Adjusting thickness of a film with (110) faces to reach a target band gap in ZnSe (zinc blende)

The aim of this series is to determine at which thickness of a film with (110) faces the band gap of ZnSe (zinc blende) reaches 1.45 eV, within 0.03 eV. Calculations with PBEsol+D3(BJ) in GPAW are used to answer this. Structural relaxation had been carried out in advance with PBE, and the resulting geometries were used as given. Calculations can be carried out only at the following settings: 6.1, 10.1, 14.2 and 18.3 Å.

The initial run was made at 10.1 Å and produced 1.69 eV. As the value is too high and the direction of the dependence is not yet known, a second run followed at 6.1 Å, with the result 1.93 eV.

The last step went in the wrong direction, so the next run was made on the other side, at 14.2 Å. It gave 1.53 eV. As the last step did not go far enough, though in the right direction, the next setting was 18.3 Å. It produced 1.43 eV. This value agrees with the target of 1.45 eV within the tolerance, and the search ends here.